Screening of crystals of space group P-3m1 for a target bulk modulus

To identify which of 13 crystals of space group P-3m1 reaches a bulk modulus of 113.9 GPa within 10.0 GPa, the bulk modulus is calculated candidate by candidate with SevenNet-0 as implemented in SevenNet. The following table lists the candidates together with their volume per atom, taken from earlier calculations.

| candidate | volume per atom (Å³) |
|---|---|
| GaCu6Sn | 13.5 |
| YScAl2O6 | 11.3 |
| Mg3Sb2 | 26.7 |
| Ti6AlSn | 17.4 |
| CuPdSn2 | 20.0 |
| ScAlAg2O4 | 12.8 |
| Pb2SeS | 28.6 |
| Ce2YO3 | 15.0 |
| TiNb2O6 | 10.2 |
| Zr2VCN2 | 11.4 |
| Ti2VCN2 | 9.6 |
| Hf2VCN2 | 11.1 |
| HfWN2 | 10.7 |

Among crystals of space group P-3m1, a larger volume per atom has been found in earlier results to go mostly with a lower bulk modulus, and the selection was guided accordingly. A value of 284.3 GPa is found for the first candidate, Ti2VCN2. The result lies above the target. Accordingly, CuPdSn2, whose volume per atom of 20.0 Å³ is larger, is calculated next and gives 89.7 GPa. A linear estimate from the two most recent results suggests a volume per atom of roughly 18.7 Å³. The closest candidate left is Ti6AlSn, at 17.4 Å³, which yields 109.7 GPa. The target of 113.9 GPa is reached within the tolerance, and the search was completed after three runs with this crystal.